A worked search: Young's modulus across crystals that contain calcium

This example shows how to search 12 crystals that contain calcium for a Young's modulus of 105.6 GPa, to within 6.0 GPa, by calculating the Young's modulus of one candidate at a time with PBE in VASP. Earlier calculations give the volume per atom for every candidate, as shown here.

```
candidate   structure  volume per atom (Å³)
BaCaRu2O6       Fm-3m                  12.6
CaSnSO2        P4/mmm                  17.1
Cs5Ca2As3      I4/mmm                  40.4
Ca6Ge2SO        Fm-3m                  24.9
CaPbF4         P4/mmm                  15.9
Ca2GeO4          Pbam                  12.2
CaMg2AsN         C2/m                  21.7
Ca2ZrHfS6          R3                  23.9
Ca3ZnO4          R-3m                  13.1
CaAs2O6         P-31m                  12.0
Cs2CaZnBr6      Fm-3m                  34.4
CaRh2O4        spinel                  12.8
```

A helpful pattern from earlier results on crystals that contain calcium is that a larger volume per atom usually comes with a lower Young's modulus. We follow it when choosing. Our first calculation is for CaMg2AsN, and it gives 63.2 GPa. Too low. Following the rule of thumb, we move to a smaller volume per atom and try CaPbF4 (15.9 Å³), which gives 75.3 GPa. The result is below the target, so the next candidate should have a smaller volume per atom. We choose CaAs2O6, with 12.0 Å³, and get 160.8 GPa. A straight line through the last two results puts the target at a volume per atom of about 14.5 Å³. Of the crystals left, Ca3ZnO4 comes nearest, with 13.1 Å³, and it gives 104.5 GPa. This is within the tolerance, so this crystal is the one we were looking for.